**Candidate selection for a required mean nearest-neighbour distance among crystals that contain oxygen**

Which of 10 crystals that contain oxygen has a mean nearest-neighbour distance of 1.966 Å, within 0.010 Å? Candidates are calculated one by one, using HSE06 in the unnamed code.

Known values of mean atomic mass for the candidates are as follows.

| candidate | structure | mean atomic mass (u) |
|---|---|---|
| BaSrCo4O6 | C2/m | 46.4 |
| Ba2Al3GaO8 | P3 | 39.5 |
| Sc2GeSnO7 | Cm | 35.7 |
| AlGaAg2O4 | R-3m | 47.1 |
| Y2TaP3O | Immm | 66.8 |
| SnO2 | I-42d | 50.2 |
| YInO3 | R3c | 50.3 |
| Rb2KNb3O9 | P3m1 | 42.2 |
| Sc2Sn2O7 | C2/m | 39.9 |
| LuNbO4 | I4_1/a | 55.3 |

Earlier results for crystals that contain oxygen show that those with a higher mean atomic mass mostly have a larger mean nearest-neighbour distance. This guides the choice of candidates.

The first candidate is Rb2KNb3O9, with a mean nearest-neighbour distance of 2.049 Å. Since the value is too high, the search moves to a lower mean atomic mass and takes Sc2GeSnO7 (35.7 u), which yields 1.869 Å. The last two results, joined by a straight line, point to a mean atomic mass of about 39.2 u. Ba2Al3GaO8, with 39.5 u, is the closest remaining candidate and gives 1.912 Å. This is below the target, so a crystal with a higher mean atomic mass was chosen next: Sc2Sn2O7, whose mean atomic mass is 39.9 u. It gives 1.962 Å. That identifies the crystal sought. The search is complete after four runs.